The aim is to determine the biaxial strain in the (100) plane at which the strain normal to the plane of Mg3Zn5S8 (Pm) reaches -0.933 % to within 0.200 %. The question is addressed through calculations with PET-OMAD-S in UPET. Runs were possible at -2, -1, +1 and +2 % only, and the discussion below is confined to these settings.

At -2 %, the initial calculation yields a value of 1.918 %. At -1 %, the calculation gives 0.947 %. This setting was selected because the preceding value was too high and because a crystal that is stretched in a plane usually gets thinner across it. A straight line through the last two results reaches the target at about +0.9 %. The nearest available setting is +1 %, which gives -0.919 %. This lies within the tolerance, and the search therefore ends after three runs.